The minimum direct gap of Ga3InS4 (P3m1) is to be brought to 1.839 eV, within 0.030 eV, by choice of the biaxial strain in the (0001) plane. Runs at several settings are calculated with r2SCAN+D3(BJ) in GPAW 26.7.0. Runs can be performed at the following settings only: -1, 0, +1 and +2 %.

The search is started at +1 %, where 1.603 eV results.
This is too low, and with one run it is not yet known which way to go. A second run is made at 0 %, giving 1.831 eV.
This result is accepted, as it falls within the tolerance of the target. The search required two runs.